The question is which of 12 crystals of three elements has a volume per atom within 0.90 Å³ of 35.31 Å³. PBE calculations in VASP are done for one candidate at a time.

Known values of mean atomic mass for each candidate are given in the table.

| candidate | mean atomic mass (u) |
|---|---|
| AlB2Sb3 (C2/m) | 69.0 |
| Na2SrO2 (P-3m1) | 33.1 |
| TlSnH3 (cubic perovskite) | 65.2 |
| Tb3YPb (P6mm) | 154.6 |
| AgSiBr6 (Fm-3m) | 76.9 |
| Sr3InN3 (P6_3/m) | 60.0 |
| Cs3Ge2S3 (Pm-3m) | 80.0 |
| AlBAs2 (I-42d) | 46.9 |
| TaAlO3 (F-43m) | 51.2 |
| MgSi3N (Pm-3m) | 24.5 |
| Ta4IrGe (P6/mmm) | 164.8 |
| Ga3B2As (P6/mmm) | 51.0 |

Among crystals of three elements, a higher mean atomic mass has mostly gone together with a larger volume per atom in earlier results, and the choice was made accordingly. For the first candidate, Tb3YPb, the result is 42.83 Å³. Too high a value calls for a lower mean atomic mass. The next candidate, Cs3Ge2S3 with 80.0 u, gives 35.82 Å³. This is the crystal being searched for, and the search ends after two runs.